Calculations with GFN1-xTB in tblite 0.8.0 are used to determine the biaxial strain in its plane at which Nb2ReMoSeS7 (single layer) has a film height of 3.270 Å, within 0.004 Å. Because the runs were restricted to -1.5, 0, +1.5 and +3 %, intermediate settings are not considered here.

The first run, at 0 %, gives 3.325 Å. Because the value exceeds the target and one run gives no direction, the next calculation is made at +1.5 %, with the result 3.296 Å.

Drawing a straight line through the two most recent results puts the target near +2.8 %. The closest setting that can be used, +3 %, yields 3.269 Å. With this value inside the tolerance, no further runs are needed.